Which of 12 crystals of three elements has a band gap of 1.24 eV, within 0.20 eV? The band gap is calculated for one candidate at a time. The calculations use evGW0@r2SCAN in VASP. The structures came from an earlier relaxation. That relaxation used HSE06. The table below shows the known mean atomic mass of each candidate.

| candidate | mean atomic mass (u) |
|---|---|
| SiC2N4 (Pn-3m) | 15.45 |
| SrCu2O2 (I4_1/amd) | 49.34 |
| NbBiO4 (P2/c) | 60.98 |
| Mg2AsP7 (P1) | 34.04 |
| Ag2GeS3 (Cmc2_1) | 64.09 |
| SiGe5N8 (Pm) | 35.95 |
| SrTiO3 (I4/mcm) | 36.70 |
| InAgSe2 (I-42d) | 95.16 |
| Ga2In3P5 (I-4m2) | 63.88 |
| BaCu2O2 (I4_1/amd) | 59.28 |
| Ca2SnO4 (I4/mmm) | 37.55 |
| MgPbP2 (I-42d) | 73.36 |

Earlier results cover crystals of three elements. In them, the band gap is mostly smaller where the mean atomic mass is higher. This helps decide which candidate to try.

First comes InAgSe2. Its result is 0.72 eV.

Too low. The next candidate needs a lower mean atomic mass. That is MgPbP2, at 73.36 u. Its result is 1.18 eV.

This is the crystal we were looking for.